For KInSe2 (I-42d), which biaxial strain in the (001) plane brings the band gap to 1.757 eV, within 0.010 eV? Each trial is an r2SCAN+D4 calculation in VASP 6.6.1. All structures were first relaxed with PBE. The calculations here then started from them. The available settings are -2, -1, 0, +1 and +2 %. There are no runs at any other setting.

The first calculation, at 0 %, yields 1.835 eV. +1 % next, since the result is too high and a single run shows no direction. It gives 1.760 eV. That meets the target of 1.757 eV within the tolerance, which ends the search.